# Finding the pressure at which In2AsP (P-4m2) reaches a target density

At which pressure does the density of In2AsP (P-4m2) reach 5.11 g/cm³, within 0.01 g/cm³? Calculations with GFN1-xTB in tblite answer this. Calculations can be done at 0, 0.5, 1 and 2 GPa and at no other setting.

A first calculation at 2 GPa yields 5.27 g/cm³. It is known that pressure raises the density. With the current value too high, the search continues at 0.5 GPa, which yields 5.15 g/cm³.

A straight line through the two latest results crosses the target near 0.00 GPa. The closest available setting is 0 GPa, and it yields 5.11 g/cm³. This is within the tolerance, and the search ends.